For Hf2TiMoSi4 (Pmmm), the lattice parameter c should reach 7.50 Å, give or take 0.01 Å. The setting varied is the pressure, and each run uses PBE in VASP 6.6.1. Runs are available only at the following settings: 0, 4, 8, 12 and 16 GPa.

The first run, at 0 GPa, gives 7.54 Å.

Going to 8 GPa is the natural next step, because the value is too high and pressure usually shortens the lattice parameters. The run at 8 GPa gives 7.46 Å.

From a straight line through the two latest results, the target should be reached at roughly 4.0 GPa. At 4 GPa, the nearest setting available, the result is 7.50 Å.

This result is close enough to the target of 7.50 Å, and the search stops after three runs.